Which of 8 crystals with the Heusler structure that contain copper has a Drude plasma energy of 5.018 eV, within 0.100 eV? I worked through them one at a time with r2SCAN calculations in the unnamed plane-wave code.

I collected the volume per atom of the candidates from earlier calculations in this table:

```
candidate  volume per atom (Å³)
YInCu2                   17.938
AlCu2Pt                  13.080
ScInCu2                  16.091
Al2CuRh                  13.153
Hf2AlCu                  17.656
Al2CoCu                  12.047
Al2NiCu                  12.252
MgScCu2                  15.983
```

In earlier results for crystals with the Heusler structure that contain copper, the ones with a larger volume per atom mostly had a lower Drude plasma energy, which is what I used here.

1. First I calculated AlCu2Pt and got 8.460 eV.
2. With the value too high, the next candidate is YInCu2, with a larger volume per atom (17.938 Å³). It yields 5.022 eV.

This crystal is the one I was searching for.